The question for this entry: at which strain along [001] under uniaxial stress does the mean nearest-neighbour distance of Ti4Si3Ge (Fmmm) reach 2.602 Å, within 0.002 Å? We answer it with MACE-MPA-0 calculations in MACE 0.3.16. Runs are possible only at -2.4, -1.2, 0, +1.2 and +2.4 %.

At 0 % the result is 2.608 Å.
Above target. To learn which way the value moves, we run at -1.2 % as well and obtain 2.616 Å.
A linear estimate from the last two runs points to about +0.9 %. We run at the closest available setting, +1.2 %, and get 2.601 Å.
This is close enough to the target of 2.602 Å, and the search stops after three runs.